A target band gap among crystals of four elements

Among 15 crystals of four elements, we look for one with a band gap of 0.9 eV ± 0.1 eV. Candidates are calculated one by one with LDA in GPAW. Relaxation of the structures was done first, with HSE06.

For all candidates, the mean atomic mass is already available:

| candidate | structure | mean atomic mass (u) |
|---|---|---|
| Al3GaAs2P2 | P-1 | 45 |
| CaAu2SiS4 | I222 | 74 |
| Zn2BeTeSe2 | P3m1 | 71 |
| LiInCd2Se4 | I-42m | 83 |
| InAu2BS4 | I-4 | 81 |
| MgInAgSe3 | Cm | 81 |
| AlGaTeS2 | P4_3 | 58 |
| Mg5TeSe2S2 | Cm | 47 |
| Lu4GeSnTe2 | I-4 | 143 |
| Zn2GaAgSe4 | I-42m | 78 |
| MgSnBiP | I2_12_12_1 | 96 |
| MgGa2SiAs4 | I-42m | 61 |
| Ca2ScTaO6 | Fm-3m | 40 |
| In2CdSiO6 | R-3 | 47 |
| CdCu2SiTe4 | Ama2 | 97 |

Guide: among crystals of four elements, earlier results link a higher mean atomic mass with a smaller band gap in most cases. The first candidate is Lu4GeSnTe2. Its band gap comes out as 0.3 eV. The value falls short of the target, so the choice moves to a lower mean atomic mass. CdCu2SiTe4 (97 u) gives 0.2 eV. Here the rule of thumb fails: CdCu2SiTe4 moved the result away from the target. Mean atomic mass is not the whole story. The search goes on. Since the value is too low, the next candidate has a lower mean atomic mass: CaAu2SiS4, with 74 u. Result: 1.5 eV. The last two results give a linear estimate of about 85 u for the mean atomic mass. Among the rest, LiInCd2Se4 (83 u) is nearest. It gives 0.9 eV. LiInCd2Se4 gives 0.9 eV and meets the target. In all, four runs were needed.